### Selection by bulk modulus among crystals of space group R-3m

Which of 13 crystals of space group R-3m has a bulk modulus of 66.4 GPa, within 7.0 GPa? To answer this, the bulk modulus is computed for each candidate in turn, with PBEsol in GPAW. The table below lists the mean nearest-neighbour distance of each candidate as obtained in earlier calculations.

| candidate | mean nearest-neighbour distance (Å) |
|---|---|
| ScTi2B6 | 1.97 |
| TiTaSi2 | 2.53 |
| KLuF4 | 2.26 |
| Li4PCl | 2.45 |
| MgSnN2 | 2.22 |
| SnPbTe2 | 3.16 |
| CsScSe2 | 2.92 |
| YInN2 | 2.37 |
| CsLaSe2 | 3.16 |
| PbSnS2 | 2.89 |
| SiSn | 2.47 |
| Sc2TiB6 | 1.99 |
| CsYSe2 | 3.03 |

In selecting candidates, use was made of the observation that crystals of space group R-3m with a larger mean nearest-neighbour distance mostly have a lower bulk modulus, according to earlier results.

The first candidate is CsYSe2, with a calculated bulk modulus of 38.9 GPa.

Since the result is too low, PbSnS2 is chosen next for its smaller mean nearest-neighbour distance of 2.89 Å. Its calculated value is 60.5 GPa.

Its value lies within the tolerance, and it is thus the crystal sought.